The question was which of 11 crystals of space group Pmm2 would give a transverse speed of sound of 3.63 km/s, with a tolerance of 0.06 km/s. Candidates were calculated one after the other with PET-MAD-S 1.6 in UPET. The following table lists the mean atomic mass, already known for each candidate.

```
candidate      mean atomic mass (u)
ZrHf2TiN4                        69
Y2ScZn8In                        72
TaWMo2P4                         85
WMoSiC                           80
Al2GaInSb2As2                    79
Ag6SnBi                         122
AlInBiAs                        106
YScIn2N4                         52
AlGa3Sb2As2                      79
Al5InSb6                         82
TiWGe2                           94
```

We used a trend seen in earlier results for crystals of space group Pmm2: a higher mean atomic mass mostly went with a lower transverse speed of sound.

Y2ScZn8In was taken first, and its transverse speed of sound came out at 2.46 km/s. The value fell short of the target, so the search turned to a crystal with a lower mean atomic mass, YScIn2N4 at 52 u. The result was 3.87 km/s. That was too high, so a crystal with a higher mean atomic mass came next: ZrHf2TiN4, whose mean atomic mass was 69 u. It gave 3.65 km/s. This crystal met the requirement, and no further candidates were checked.